For Ga4SbAs2P (Pm), the question is what share of Ga replaced by In gives a lattice parameter c of 7.1145 Å, within 0.0300 Å. Runs at different settings were calculated in MACE with MACE-MPA-0. Only a fixed set of settings is available for the runs, namely 0, 25, 50, 75 and 100 %.

The search starts at 75 %, where the result is 7.5204 Å. This is too high, and one run alone does not show which way to go, so a second run is made at 25 %. It gives 7.3043 Å. The result is closer but still short of the target, so the next run is at 0 %, further in the same direction. It gives 7.1346 Å. The result is within the tolerance, so the search is complete after three runs.